We want to find the pressure that brings the lattice parameter b of CaHfAl2O6 (Imm2) to 7.299 Å, with a tolerance of 0.009 Å, using PBEsol calculations in VASP. We are restricted to the settings 0, 3, 6, 9 and 12 GPa, and no other runs can be performed.

The first run, at 0 GPa, gives 7.395 Å. At this stage the value is too high. It is known that pressure usually shortens the lattice parameters, and so the setting 3 GPa should bring the value closer to the target. The run gives 7.344 Å. Drawing a straight line through the last two results, we expect the target near 5.6 GPa. We therefore run at 6 GPa, the closest setting available, and obtain 7.297 Å. The result lies within the tolerance, and the search for 7.299 Å is complete after three runs.